Goal: a volume per atom of 15.43 Å³ (within 0.05 Å³) for Al (P6_3/mmc), reached by changing the pressure. Calculations were done with r2SCAN in VASP 6.6.1. Calculations could be set up at 0, 1.5, 3 and 6 GPa and at no other settings.

Starting at 0 GPa, we obtained 15.92 Å³. Because pressure lowers the volume per atom and the last result was too high, the next setting followed directly: 1.5 GPa. Its run gave 15.67 Å³. Following a straight line through the last two points, the target should be reached near 2.9 GPa. We used 3 GPa, the nearest available setting, and obtained 15.44 Å³. The value was within the tolerance, so we stopped after three runs.